Which of 10 crystals of space group I4/mmm has a formation energy of −0.79 eV/atom, within 0.06 eV/atom? I calculate the formation energy one candidate at a time with optB86b-vdW in VASP. Earlier calculations give the mean nearest-neighbour distance of each candidate:

```
candidate  mean nearest-neighbour distance (Å)
ZrW2N3                                  2.1457
Hf2Cu                                   2.8222
Sn4PbTe5                                3.1738
Zr2HfN3                                 2.2521
Sn4PbSe5                                2.9938
BaRh2As2                                2.6472
HfTi2CN2                                2.1222
Sn4PbS5                                 2.8713
Hf3C2N                                  2.2872
Pt3Re                                   2.7515
```

Guide for the choice: in earlier results for crystals of space group I4/mmm, crystals with a larger mean nearest-neighbour distance have mostly had a higher formation energy. Starting with Pt3Re, I obtain −0.05 eV/atom. That is too high, so I turn to a crystal with a smaller mean nearest-neighbour distance: Hf3C2N, at 2.2872 Å. It gives −1.43 eV/atom. Too low. I pick BaRh2As2, with a larger mean nearest-neighbour distance of 2.6472 Å, and get −0.82 eV/atom. The result is close enough to −0.79 eV/atom. I take this crystal as the answer.